Problem: at which strain along [100] under uniaxial stress does the volume per atom of YScTa2Ga4As4 (C222) reach 17.31 Å³, within 0.02 Å³? I answer this with MACE-MPA-0 calculations in MACE. Only the following settings can be computed: -1, 0, +1 and +2 %.

The first run, at 0 %, gives 17.11 Å³. +1 % is the next setting I try, because the value is too low and stretching a crystal usually gives it more volume. It yields 17.22 Å³. From the last two points, a straight line gives roughly +1.8 %. The closest setting I can use is +2 %, and it gives 17.32 Å³. This is within the tolerance, so the search ends here after three runs.

Here is the full list of runs, kept in the order I ran them.

```
strain (%),volume per atom (Å³)
0,17.11
1,17.22
2,17.32
```